The aim is to locate the biaxial strain in the (10-10) plane for which the in-plane stress of Ni4Si3Ge (R3) comes to -5.97 GPa within 0.60 GPa, using PBE in SIESTA 5.4.2. Only -3, -1.5, +1.5 and +3 % are available as settings for the runs.

Starting at +1.5 %, the calculation yields 3.19 GPa.

Because more stretching needs more tensile stress, a result that is too high points toward -3 %. Running that setting gives -6.35 GPa.

This is close enough to the target of -5.97 GPa, and the search ends after two runs.

For exactly -5.97 GPa, the interpolation between runs points to roughly -2.82 %.